The question was at which strain along [111] under uniaxial stress the minimum optical phonon frequency of BeS (zinc blende) reached 543.06 cm⁻¹, within 2.00 cm⁻¹. We answered it with PBEsol calculations in Quantum ESPRESSO. The available settings were -3, -1.5, +1.5 and +3 %. No others could be used.

At +1.5 %, the first run gave 561.11 cm⁻¹. This was too high. With one run only, the direction was unknown. A run at +3 % gave 541.91 cm⁻¹. The target was 543.06 cm⁻¹, and this result fell within the tolerance. The search ended. By interpolation, exactly 543.06 cm⁻¹ corresponded to about +2.91 %.